For AlGa2InO6 (R3), the biaxial strain in the (0001) plane is varied until the volume per atom comes to 10.58 Å³, within 0.02 Å³. The calculations use PBE in VASP. No settings other than -0.75, 0, +0.75 and +1.5 % can be run.

The search begins at -0.75 %, which gives 10.33 Å³. The current value is too low. Since stretching a crystal usually gives it more volume, the next run uses +0.75 %, which gives 10.54 Å³.

Moving further the same way, to +1.5 %, gives 10.64 Å³. The search ends without a match. Interpolating linearly between +0.75 % and +1.5 % puts 10.58 Å³ near +1.05 %, but no available setting lies there. +0.75 % comes closest, at 10.54 Å³.